### The band gap of Y2Ti2O7 (Fd-3m) as a function of strain along [001] under uniaxial stress

Calculations with PBEsol, done in VASP 6.6.1, are used to find the strain along [001] under uniaxial stress at which the band gap of Y2Ti2O7 (Fd-3m) comes to 2.78 eV, within a tolerance of 0.01 eV. For reference, the available settings are -2.25, -1.5, -0.75 and 0 %, and no others.

We begin at 0 %, which gives 2.83 eV. A value above the target at the outermost setting leaves settings on one side only. The next, -0.75 %, yields 2.78 eV. That is close enough to the target of 2.78 eV, and the search stops here.